# A search among crystals that contain iridium for a given Fermi velocity

The question here is which of 11 crystals that contain iridium has a Fermi velocity of 2.5 ×10⁵ m/s, within 0.1 ×10⁵ m/s. The Fermi velocity is calculated one candidate at a time with PBE in SIESTA 5.4.2. The following table lists the volume per atom of each candidate, taken from earlier calculations.

| candidate | structure | volume per atom (Å³) |
|---|---|---|
| AgIrW2 | Pmm2 | 15.70 |
| NbCoNiIr | Pmmm | 13.23 |
| Ir3Mo | P-6m2 | 14.79 |
| CoNiIrW | Pmmm | 12.90 |
| NbCu2Ir | P4/mmm | 14.21 |
| TiAlCoIr | Pmmm | 13.62 |
| Cu2AgIr | P3m1 | 14.22 |
| IrMo3 | Pmm2 | 15.49 |
| NiCu2Ir | P4mm | 12.42 |
| PtRhIr2 | P4mm | 14.69 |
| CuIr | P4/mmm | 13.45 |

For crystals that contain iridium, previous results indicate that the Fermi velocity is mostly higher where the volume per atom is larger. This trend is used to choose candidates. A first calculation, for NbCoNiIr, yields 2.9 ×10⁵ m/s. This is too high, so a crystal with a smaller volume per atom is next: CoNiIrW, whose volume per atom is 12.90 Å³. It gives 2.5 ×10⁵ m/s. Since this is within the tolerance of the target, no further crystals need to be examined.